The target is a transverse speed of sound of 1.28 km/s for Au (fcc), within 0.02 km/s. The corresponding pressure is located by a sequence of PBEsol calculations in Quantum ESPRESSO 7.5. Runs can be performed at 0, 3, 6 and 12 GPa and at no other settings.

The initial run is made at 0 GPa and yields 1.13 km/s.
The search began at an extreme of the available settings. The value obtained there was too low, which leaves only settings on one side. Of these, 6 GPa is taken next and gives 1.24 km/s.
The value moved towards the target but not far enough. Continuing in the same direction, the run at 12 GPa gives 1.33 km/s.
The available settings do not include one that reaches 1.28 km/s within the tolerance. The results for the neighbouring settings 6 GPa and 12 GPa lie on either side of it, with 6 GPa the closer at 1.24 km/s. Linear interpolation between these results gives about 8.7 GPa.